Selecting one of the crystals of two elements by its volume per atom

Among 13 crystals of two elements, we seek one whose volume per atom is 8.4 Å³, to within 1.0 Å³. Each candidate is calculated in turn with PBE, using VASP.

The mean atomic mass of each candidate is already known and is listed below.

| candidate | mean atomic mass (u) |
|---|---|
| Si4Cl (Pm-3m) | 29.6 |
| TiC2 (Fddd) | 24.0 |
| TeSe3 (I4/mmm) | 91.1 |
| WF2 (CdI2 type) | 73.9 |
| Sc3C (Fm-3m) | 36.7 |
| MnC2 (cubic Laves) | 26.3 |
| CsAs (rock salt) | 103.9 |
| Ca7Ge (Fm-3m) | 44.1 |
| Mg5Co3 (Pm-3m) | 37.3 |
| Ca3B (I4/mmm) | 32.8 |
| KF (Cmcm) | 29.0 |
| CaSn4 (Pm-3m) | 103.0 |
| Al4Cu (P-6m2) | 34.3 |

Among crystals of two elements, a higher mean atomic mass has mostly gone together with a larger volume per atom in earlier results. We use this tendency to choose among the candidates. The first candidate is Ca7Ge. Its volume per atom comes out as 36.4 Å³. As the result is too high, we proceed to TiC2, whose mean atomic mass of 24.0 u is lower. The calculation gives 8.9 Å³. The value is within the tolerance of the target, and this crystal is the one sought.